Using PBEsol in VASP, we look for the biaxial strain in the (001) plane at which Ag6SnSb (Pmm2) reaches a volume per atom of 18.53 Å³, allowing 0.02 Å³ either way. The available settings are 0, +1, +2 and +3 %, and no others can be run.

Our first run is at 0 %, with a result of 18.39 Å³.

Running +1 % next gives 18.53 Å³. The choice of side comes from the fact that stretching a crystal usually gives it more volume, and the value before it was too low.

The target of 18.53 Å³ is met within the tolerance, and the search ends here.